Which of these 10 crystals that contain gold has a Debye temperature of 161.19 K, within 4.00 K? We calculate the Debye temperature one candidate at a time with EAM in LAMMPS 22 Jul 2025.

The mean atomic mass of each candidate is already known and listed here.

```
candidate,mean atomic mass (u)
CoAgAu2 (C2/m),140
CoAu4 (I4/m),169
Ni2Cu3Au3 (P2/m),112
TiAu7Pt (Imm2),180
FeCoAuPd (Pmmm),105
AgAu (P4/mmm),152
CoAu (P4/mmm),128
Au3Pb (Cu3Au type),200
Au8Pt (I4/mmm),197
CoCuAu2 (C2/m),129
```

Earlier results for crystals that contain gold show that those with a higher mean atomic mass mostly have a lower Debye temperature. We use this to choose the next candidate.

Starting with CoAgAu2, we get 223.02 K.

Too high, which points to a higher mean atomic mass. TiAu7Pt, at 180 u, gives 160.58 K.

This is the crystal we were after, found after two runs.